## Selection of a crystal with a target longitudinal speed of sound from crystals of four elements

To find which of 9 crystals of four elements has a longitudinal speed of sound of 3.35 km/s within 0.20 km/s, calculations with MACE-MPA-0+D3(BJ) in MACE 0.3.16 were carried out candidate by candidate.

Each candidate's mean atomic mass, known beforehand, is shown below.

| candidate | structure | mean atomic mass (u) |
|---|---|---|
| NaLiIn2Se4 | I-4 | 71.93 |
| CsLiNb2O6 | R3 | 42.17 |
| LaScAl2O6 | R3 | 33.38 |
| K2LaLuTe4 | C2/m | 112.81 |
| Mg2AlAgSe4 | I-42m | 62.42 |
| AlGaPN | P3m1 | 35.42 |
| LaIn2AsO6 | P-3m1 | 53.95 |
| BaSrTi2O6 | Fm-3m | 41.67 |
| Mg3ZnSi2O8 | P-3m1 | 23.03 |

The selection was guided by earlier results for crystals of four elements, in which a higher mean atomic mass is mostly accompanied by a lower longitudinal speed of sound.

The first candidate is LaScAl2O6, whose longitudinal speed of sound was calculated as 7.89 km/s.

This result is too high, so a candidate with a higher mean atomic mass was taken next: K2LaLuTe4, with a mean atomic mass of 112.81 u. It gave 3.05 km/s.

A crystal with a lower mean atomic mass was needed after this low value, and NaLiIn2Se4, at 71.93 u, was calculated, giving 3.34 km/s.

Since the result corresponds to the target of 3.35 km/s, this crystal was taken as the one sought.